Runs with PBE in GPAW determine at which thickness of a film with (100) faces the surface energy of Co2SeC (Pmn2_1) comes to 1.1 J/m², within 0.1 J/m². The settings open to calculation are 4.2, 5.6, 7 and 8.3 Å, and no others.

The search starts at 7 Å, with a result of 0.6 J/m².

This is too low, and one run does not show which way to go. A second run at 4.2 Å gives 1.1 J/m².

The result is within the tolerance, and the search stops.